Finding the pressure that gives Hf4Ti4CN7 (Amm2) the wanted lattice parameter c

At what pressure does the lattice parameter c of Hf4Ti4CN7 (Amm2) come to 8.7121 Å (within 0.0090 Å)? To find out, we ran PBEsol calculations in VASP. The available settings are 0, 5, 10 and 20 GPa, and no others can be run.

The first result, at 10 GPa, is 8.6679 Å. We know that pressure usually shortens the lattice parameters. With the current value too low, that points toward 0 GPa, which comes out at 8.7669 Å. A linear estimate based on the last two runs lands at about 5.5 GPa. The run at the nearest setting, 5 GPa, gives 8.7155 Å. That lands within the tolerance, so we are done after three runs.